The question is at which share of P replaced by N the volume per atom of Ga4AsP3 (Amm2) reaches 14.064 Å³, within 0.300 Å³. Calculations with PBEsol in VASP answer it. Values can be obtained at 0, 33.3, 66.7, 83.3 and 100 %, but not in between.

At 0 %, the first run gives 20.716 Å³.

Too high a result at the end of the range leaves only one direction open. The first run gave such a result. The next run therefore uses 33.3 %. It yields 18.180 Å³.

A straight line through the last two runs reaches the target at about 87 %. The nearest setting available is 83.3 %. It gives 14.884 Å³.

A linear estimate from the last two runs puts the target near 96 %. The closest available setting is 100 %, which gives 13.908 Å³.

With this, the target is reached. Four runs were needed in total.

All runs described above are collected in the following table. They appear in the order of calculation.

```
share replaced (%)  volume per atom (Å³)
0                                 20.716
33.3                              18.180
83.3                              14.884
100                               13.908
```